The aim is to find the pressure that gives Ta2CrN3 (P-62m) a volume per atom of 10.57 Å³, within 0.02 Å³. This is worked out with a series of calculations using PET-OMat-S in UPET. The possible settings are 0, 3, 6, 9 and 12 GPa. Runs at other values are not an option.

The first run, at 3 GPa, gives 10.67 Å³. The value so far is too high. Since pressure lowers the volume per atom, the next setting to try is 9 GPa, which gives 10.47 Å³.

The last two runs, joined by a straight line, reach the target at roughly 6.0 GPa. So the next run is at 6 GPa, the nearest setting available, giving 10.57 Å³. This is close enough to the target of 10.57 Å³, and the search stops.